We determine the biaxial strain in the (0001) plane at which the volume per atom of GaBSbP (P3m1) reaches 20.0 Å³ within 0.1 Å³, using PBEsol calculations in VASP. Calculations are available only at the following settings: 0, +1, +2 and +3 %.

The first run, at 0 %, gives 19.0 Å³.
It is known that stretching a crystal usually gives it more volume. As the value so far is too low, the search moves to +1 %, which gives 19.3 Å³.
From a straight line through the last two runs, the target lies at about +3.3 %. The run at +3 %, the closest available setting, gives 20.0 Å³.
This meets the target of 20.0 Å³ within tolerance, and the search stops.